### The strain along [010] under uniaxial stress at which BaTi2PbO6 (Amm2) attains a given band gap

The question is at which strain along [010] under uniaxial stress the band gap of BaTi2PbO6 (Amm2) reaches 2.397 eV, within 0.008 eV. Calculations with PBEsol in Quantum ESPRESSO answer it. Calculations are available only at 0, +0.8, +1.6 and +2.4 %.

At 0 %, the first run yields 2.280 eV. The first run, at the extreme end of the available settings, gives a value below the target, so only the settings on one side remain. The next is +0.8 %, which gives 2.330 eV. By a linear estimate from the last two runs, the target lies at about +1.87 %. The nearest setting, +1.6 %, yields 2.373 eV. A straight line through the last two runs reaches the target at about +2.05 %. The nearest available setting, +2.4 %, gives 2.415 eV. The search ends without a match. The settings +1.6 % and +2.4 % are neighbours whose results bracket the target of 2.397 eV, though both miss the tolerance. The closest result is that of +2.4 %, at 2.415 eV, and a linear estimate puts the target at about +2.06 %.